Among 14 crystals of space group P3m1, the search looks for an effective electron mass of 0.36 mₑ, allowing 0.03 mₑ. Each candidate is calculated separately with PBEsol in SIESTA. Before these calculations, all structures had been relaxed with r2SCAN.

Previous calculations provide the following minimum direct gap for the candidates.

| candidate | minimum direct gap (eV) |
|---|---|
| Mg4Hg2SeS5 | 0.6 |
| MgZnO2 | 2.4 |
| ScInN2 | 1.5 |
| Al2Ga6AsP7 | 1.3 |
| Pb2SeS | 1.2 |
| MgZn7Se2S6 | 1.7 |
| GaAlAs2 | 1.0 |
| Si3GeO8 | 5.0 |
| HfSi3O8 | 4.9 |
| LaYIn2O6 | 1.6 |
| Sc2AlGaN4 | 2.8 |
| Si4GeC5 | 2.9 |
| YSc3Al2O9 | 3.1 |
| Si4SnC5 | 2.3 |

For crystals of space group P3m1, earlier results link a larger minimum direct gap to a larger effective electron mass in most cases. Candidates are chosen with this in mind.

The search starts with HfSi3O8, which gives 0.79 mₑ. Since the value is above the target, the search moves to a smaller minimum direct gap. YSc3Al2O9, at 3.1 eV, yields 1.23 mₑ. With YSc3Al2O9, the value moved away from the target instead of toward it. The minimum direct gap is only a rough guide. The search proceeds. Since the value is above the target, the search moves to a smaller minimum direct gap. GaAlAs2, at 1.0 eV, yields 0.07 mₑ. A straight line through the last two results puts the target at a minimum direct gap of about 1.5 eV. Of the remaining candidates, ScInN2 comes nearest (1.5 eV) and gives 0.20 mₑ. The last two results define a straight line that reaches the target at a minimum direct gap of about 2.1 eV. The next candidate, Si4SnC5 (2.3 eV), gives 0.35 mₑ. Si4SnC5 meets the target of 0.36 mₑ with 0.35 mₑ, after five runs.